At what pressure is the lattice parameter a of Ti (hcp) 2.89 Å, to within 0.01 Å? We find out with MACE-MPA-0 calculations in MACE 0.3.16. Runs are possible only at 0, 4, 8, 12 and 16 GPa.

Starting at 0 GPa, the calculation returns 2.92 Å. With the value too high, the search turns to 4 GPa, because pressure usually shortens the lattice parameters. The run gives 2.89 Å. That is within the tolerance. The search ends after two runs.